This section identifies which of 9 single layers has a minimum direct gap of 0.945 eV, within 0.100 eV. The minimum direct gap is calculated for one candidate at a time with rev-vdW-DF2 in VASP.

From earlier calculations, the candidates have the following values of mean nearest-neighbour distance.

```
candidate     mean nearest-neighbour distance (Å)
BP                                         1.8527
ScSiTe3                                    2.5718
GaInS3                                     2.3485
SbAsO4                                     1.7715
AsPO4                                      1.5945
Bi3SbTeSe3S2                               2.8444
B2O3                                       1.3735
Ge6Sn2Se5S3                                2.5325
ScSb3Te2Se4                                2.8160
```

Among single layers, a larger mean nearest-neighbour distance has in earlier results mostly gone together with a smaller minimum direct gap, and the selection follows this relation.

For the first candidate, AsPO4, the calculation gives 4.322 eV. As the result exceeds the target, the next candidate has a larger mean nearest-neighbour distance. This is ScSiTe3, at 2.5718 Å, which gives 0.964 eV. The result matches the target of 0.945 eV within the tolerance, so this is the crystal that was looked for.